The goal is a transverse speed of sound of 2.692 km/s, within 0.080 km/s, among 11 crystals that contain niobium. We calculate candidates one by one with MACE-MPA-0 in MACE 0.3.16.

The following table gives the volume per atom of the candidates, taken from earlier calculations.

```
candidate           volume per atom (Å³)
KBaHfNbO6 (F-43m)                  14.14
Nb2Se5 (Pbam)                      29.76
TaNbV2C4 (P4/mmm)                  10.25
Zr3Nb2Cr3N8 (Pm)                   10.53
Ba2SrNb3O9 (P-3m1)                 14.05
Nb3In (Pm-3n)                      18.91
ZrTi2NbSi8 (Pmm2)                  15.08
NbO2 (C2/m)                        14.04
Nb2W3 (Fmmm)                       16.84
NbMo (CsCl type)                   16.90
NbGa2SbO8 (Cm)                     12.93
```

Among crystals that contain niobium, a larger volume per atom mostly goes with a lower transverse speed of sound, according to earlier results. This guides which candidate we try.

1. We begin with NbGa2SbO8 and obtain a transverse speed of sound of 3.278 km/s.
2. Since the value is too high, we try Nb2W3, which has a larger volume per atom (16.84 Å³). It gives 2.676 km/s.

This crystal matches the target of 2.692 km/s, and the search ends.